This section finds the biaxial strain in the (001) plane at which InCu6Bi (Pmm2) has a density of 9.39 g/cm³, within 0.01 g/cm³. The runs use PET-OMat-S in UPET 0.3.1. Runs are available only at 0, +1.2, +2.4 and +3.6 %.

Starting at +1.2 %, the value is 9.50 g/cm³. So far the value is too high. It is known that stretching a crystal usually lowers its density. The search therefore moves to +2.4 %, which gives 9.43 g/cm³.

A straight line through the last two runs reaches the target at about +3.1 %. The nearest setting available is +3.6 %. It gives 9.38 g/cm³. This lies close enough to the target of 9.39 g/cm³. The search stops after three runs.